For AuSn (NiAs type), the biaxial strain in the (11-20) plane is varied until the mean nearest-neighbour distance comes to 2.84 Å within 0.01 Å. Runs use VASP with PW91. The available settings are -1.6, -0.8, 0, +0.8 and +1.6 %. Runs at other settings are not possible.

A first run at 0 % yields 2.87 Å.

The current value is too high. Since stretching a crystal usually moves its atoms apart, the next run uses -1.6 %, which gives 2.84 Å.

The result lies within the tolerance of the target, and the search stops after two runs.